The task: find, among 10 crystals of space group P3m1, a crystal whose density of states near the Fermi level is 0.15 states/eV per atom, within 0.01 states/eV per atom. Each candidate gets its own vdW-DF calculation in SIESTA. The structures come from an earlier relaxation with PBE+D3(BJ). For each candidate, the table gives the known mean atomic mass.

```
candidate,mean atomic mass (u)
TiWTeSe3,99.4
TaWTe3Se,137.8
ReWTeSe3,122.4
TiSeS,53.0
ZrHf2TeS5,81.8
HfTiPtSe6,99.5
WSnTe3Se,127.4
Ti3Te4Se2,90.2
ReWTe3Se,138.6
TaWTeSe3,121.6
```

Earlier results for crystals of space group P3m1 show that those with a higher mean atomic mass mostly have a higher density of states near the Fermi level. We use this to guide the choice.

1. For TiWTeSe3, our first candidate, the density of states near the Fermi level is 0.30 states/eV per atom.
2. Since the value lies above the target, we move to a lower mean atomic mass and take ZrHf2TeS5, at 81.8 u. It yields 0.15 states/eV per atom.

We find our crystal in ZrHf2TeS5, with 0.15 states/eV per atom, after two runs.